### Matching a wanted Young's modulus among crystals of space group I4/mmm

This search runs through 17 crystals of space group I4/mmm, one MACE-MPA-0 calculation in MACE at a time, until a Young's modulus of 67.10 GPa, within 9.00 GPa, turns up. Earlier calculations already give the mean nearest-neighbour distance of each candidate, listed below.

```
candidate   mean nearest-neighbour distance (Å)
TaV4C5                                    2.049
Zn3N2                                     2.003
Mg2ZnCdO4                                 2.167
TaAs2                                     2.769
Ga2Pd5Pt                                  2.788
MgAu2                                     2.863
ThAl8Fe4                                  2.617
HfW2N3                                    2.132
Ga2PdPt5                                  2.784
Gd2AsO2                                   2.474
Ba3Bi2O6                                  2.350
Nb2VCN2                                   2.097
HfAl8Co4                                  2.523
GaPb2                                     3.216
Co3Ni2Si10                                2.322
NaYBi                                     3.109
HfTa3O8                                   2.170
```

Earlier results for crystals of space group I4/mmm show that those with a larger mean nearest-neighbour distance mostly have a lower Young's modulus. This trend guides the choice of candidates.

We begin with Nb2VCN2, which gives 258.97 GPa.

Since the value lies above the target, we choose TaAs2 for its larger mean nearest-neighbour distance, 2.769 Å. Its result is 241.08 GPa.

Too high. We turn to GaPb2, whose mean nearest-neighbour distance is larger at 3.216 Å, and obtain 21.56 GPa.

A straight line through the last two results puts the target at a mean nearest-neighbour distance of about 3.123 Å. Of the remaining candidates, NaYBi comes nearest with 3.109 Å, and it gives 57.36 GPa.

That is too low, so we pick a crystal with a smaller mean nearest-neighbour distance: MgAu2, with 2.863 Å. It gives 69.94 GPa.

With that, the search finds its crystal and ends.